# Searching among crystals of space group C2/m that contain bromine for a target minimum direct gap

Which of 9 crystals of space group C2/m that contain bromine has a minimum direct gap of 1.2 eV, within 0.2 eV? The minimum direct gap is calculated for one candidate at a time, with PBEsol in VASP.

The mean atomic mass is already known for each candidate and is listed below.

```
candidate    mean atomic mass (u)
K2BrCl                       48.4
Bi4BrNO4                     99.4
ZnH8Br2N4                    19.3
Na3Li3CdBr8                  56.1
Na5Br2Cl3                    38.1
Bi4PBrO4                    101.1
PbSbS2Br                     94.6
Rb6Br5Cl                     79.0
Cs3I2Br                     122.1
```

Since earlier results for crystals of space group C2/m that contain bromine show that a higher mean atomic mass mostly comes with a smaller minimum direct gap, the candidates are chosen with this in mind.

For Na3Li3CdBr8, taken first, the result is 3.3 eV. The result exceeds the target. The next candidate therefore has a higher mean atomic mass: PbSbS2Br (94.6 u), which gives 1.3 eV. Since this is within the tolerance, this crystal is the one that was looked for.